Here the task is to tune the biaxial strain in its plane until the effective electron mass of CrMoO6 (single layer) is 1.113 mₑ, within 0.007 mₑ. The runs are done with r2SCAN in GPAW. The available runs cover -1, -0.5, 0, +0.5 and +1 %, and no other settings.

Starting at +0.5 %, we obtain 1.091 mₑ. The result is too low, but a single run cannot tell us which way to move. A second run at 0 % gives 1.058 mₑ. Fitting a straight line through the last two runs gives about +0.83 % for the target. The next run is therefore at +1 %, the nearest available setting, and gives 1.128 mₑ. So +0.5 % and +1 % bracket the target of 1.113 mₑ, yet neither result is close enough. The nearer one is +1 %, giving 1.128 mₑ. If we draw a straight line between the two results, it reaches the target at roughly +0.80 %.